### Selecting from crystals that contain nickel by minimum optical phonon frequency

The aim is to find which of 10 crystals that contain nickel has a minimum optical phonon frequency of 61 cm⁻¹, within 4 cm⁻¹. The minimum optical phonon frequency is calculated for one candidate at a time with MACE-MPA-0 in MACE. The table lists the bulk modulus of each candidate, taken from earlier calculations.

| candidate | bulk modulus (GPa) |
|---|---|
| CoNi6Pd (Pmm2) | 200.92 |
| Fe7CoNi5Pd (P4mm) | 164.91 |
| Mg2Co3Ni3C2 (P4mm) | 159.62 |
| Ni3Ge (Cu3Au type) | 188.72 |
| Co3Ni2Pd5 (Cmmm) | 176.54 |
| TiCo2Ni (P4/mmm) | 214.68 |
| ZnAlNi6C2 (P4/mmm) | 182.10 |
| La2AlGa3Ni2 (Amm2) | 75.06 |
| V13Ni3 (P4/mmm) | 197.08 |
| MnFe2NiB4 (Pm) | 218.84 |

To steer the search, the trend from earlier results for crystals that contain nickel is used. Where the bulk modulus is higher, the minimum optical phonon frequency is mostly higher as well.

The first candidate is TiCo2Ni, with a minimum optical phonon frequency of 174 cm⁻¹. The result is too high, so the next candidate has a lower bulk modulus: La2AlGa3Ni2, at 75.06 GPa. It gives 63 cm⁻¹. With this result the target of 61 cm⁻¹ is met, and the search stops after two runs.